This search runs through 9 crystals that contain selenium, one calculation at a time, until one has a formation energy of -0.5803 eV/atom, within 0.0200 eV/atom. All calculations use PBE in the unnamed plane-wave code. The mean atomic mass of every candidate is already known and is listed in the table below.

| candidate | mean atomic mass (u) |
|---|---|
| In2CdSe4 (I-4) | 94.0 |
| GeSnTeSe (R3m) | 99.5 |
| Sn2SeS (Fd-3m) | 87.1 |
| Sc2Ge3Te3Se3 (C2/m) | 84.3 |
| Cd4Te2SeS (P2/m) | 102.0 |
| RbCa2AsSe (I-4m2) | 63.9 |
| ZnCd3Se4 (Pmm2) | 89.8 |
| Ca3SiSe (P3m1) | 45.5 |
| Au2BiSbSe4 (Cc) | 130.1 |

For crystals that contain selenium, earlier results suggest a useful rule: where the mean atomic mass is higher, the formation energy is mostly higher too. This helps decide which candidate to try.

1. We start with ZnCd3Se4. Its formation energy is -0.6414 eV/atom.
2. This is too low, so the next candidate should have a higher mean atomic mass: In2CdSe4, with 94.0 u. It gives -0.5829 eV/atom.

This result is within the tolerance, and so this crystal is the answer to the search.